### Pressure and the volume per atom of La2GeI2 (R-3m)

Calculations with rev-vdW-DF2 in VASP 6.6.1 were used to find at which pressure the volume per atom of La2GeI2 (R-3m) came to 30.82 Å³, within 0.30 Å³. Only 0, 2, 4, 6 and 8 GPa were available as settings for the runs.

The starting point was 2 GPa, where the value came out as 34.74 Å³. The value so far was too high. Since pressure lowers the volume per atom, the next run used 6 GPa, which gave 32.00 Å³. From the last two runs, a linear estimate placed the target near 7.7 GPa. The closest setting that could be used was 8 GPa, where the value was 30.97 Å³. Since this lay within the tolerance, the search was complete.